At which strain along [0001] under uniaxial stress does the band gap of GaInO3 (R3c) come to 2.386 eV, within 0.010 eV? We find out with r2SCAN in the unnamed plane-wave code. Only a fixed set of settings is available: 0, +1.5, +3 and +4.5 %.

The first run, at +3 %, gives 2.323 eV.

Too low. To find the direction we need a second point. At +1.5 % the result is 2.392 eV. This is close enough. We end the search here.